The question here is at which biaxial strain in the (001) plane the volume per atom of NaLiH2 (P4/mmm) reaches 10.562 Å³, within 0.030 Å³. It is answered with PBE+D3(BJ) calculations in VASP. Calculations for this entry are available only at -2, -1, 0, +1 and +2 %.

Starting at -1 %, the calculation gives 10.373 Å³. Given that stretching a crystal usually gives it more volume, a result that is too low calls for a move toward +1 %. The run there gives 10.720 Å³. A straight line through the last two runs reaches the target at about +0.1 %. The nearest available setting is 0 %, which gives 10.547 Å³. This meets the target of 10.562 Å³ within the tolerance, and the search is complete.